# Selection of a crystal by Young's modulus from crystals that contain aluminium

Among 13 crystals that contain aluminium, the search looks for a Young's modulus of 104.0 GPa, allowing 7.0 GPa. Each candidate is calculated separately with PET-OMat-S in UPET. The table lists the volume per atom of every candidate, taken from earlier calculations.

| candidate | structure | volume per atom (Å³) |
|---|---|---|
| AlIn4SbAs5P | Cm | 28.787 |
| TaNbAl6 | C2/m | 16.016 |
| Al3GaCo4 | Im-3m | 11.671 |
| CrAl5 | R-3c | 14.852 |
| AlIn2As2N | Imm2 | 21.896 |
| ScAl | CsCl type | 19.320 |
| Al3BiAs2 | I-4m2 | 26.565 |
| Al4CoNiRh2 | P4/mmm | 12.782 |
| AlFeNiAg | F-43m | 13.765 |
| ZrHfAl2Pd2 | P-62m | 17.752 |
| CrAl8W | C2/m | 15.051 |
| ScAlBr6 | R-3 | 28.189 |
| TiAl5AgMo | P4/mmm | 15.771 |

The search is guided by earlier results for crystals that contain aluminium, in which a larger volume per atom mostly came with a lower Young's modulus.

First, TiAl5AgMo is calculated. Result: 165.0 GPa. Since the value is above the target, the search moves to a larger volume per atom. AlIn2As2N, at 21.896 Å³, yields 37.7 GPa. Fitting a straight line to the last two points places the target near a volume per atom of 18.706 Å³. ScAl, with 19.320 Å³, is nearest among those left and yields 100.5 GPa. The search ends with this crystal.